At which biaxial strain in the (0001) plane does the minimum direct gap of Sc2AlGaO6 (P-6m2) come to 5.175 eV, within 0.005 eV? The search answers this with HSE06 calculations in VASP. Atomic positions and cells were relaxed beforehand with PBEsol. Calculations are available only at -3.6, -2.4, -1.2 and 0 %.

The search starts at -2.4 %. The result is 5.213 eV. The target is lower than this. To learn which way to go, a second run is made at -1.2 %. It yields 5.184 eV. The direction is right, the step too short. The next setting is 0 %. It yields 5.159 eV. Between -1.2 % and 0 % there is no further setting. Their results enclose the target of 5.175 eV. Neither lies within the tolerance. -1.2 % is closest, with 5.184 eV. The target would be reached at about -0.8 % on a straight line.